## A crystal with a chosen bulk modulus among crystals of space group P3m1 that contain phosphorus

Aim: find which of 15 crystals of space group P3m1 that contain phosphorus has a bulk modulus of 77.8 GPa, within 4.0 GPa. The bulk modulus is calculated with PET-OMAD-S in UPET, one candidate at a time. For each candidate, earlier calculations provide the formation energy. These values are listed below.

```
candidate    formation energy (eV/atom)
Ga6Sb2AsP3                      −0.2399
Al6AsPN4                        −0.8678
Al3Ga3Sb5P                      −0.1318
GaBPN                           −0.4804
InBPN                           −0.1954
Ga6AsPN4                        −0.2857
Ga2In4As3P3                     −0.2235
AlBSbP                          −0.0675
In6As5P                         −0.1946
In6AsPN4                         0.0786
Al6PN5                          −1.1900
GaAlP2                          −0.4780
In6Sb2AsP3                      −0.1185
Ga3InAsP3                       −0.3030
AlGaBP3                         −0.2407
```

The choice uses a trend seen before in crystals of space group P3m1 that contain phosphorus. Crystals of this kind with a higher formation energy mostly have a lower bulk modulus. The first candidate, Ga3InAsP3, gives 69.5 GPa. Below the target. Next candidate: GaAlP2, with a lower formation energy of −0.4780 eV/atom. Result: 79.6 GPa. The result is within the tolerance. This crystal is the answer. The search took two runs.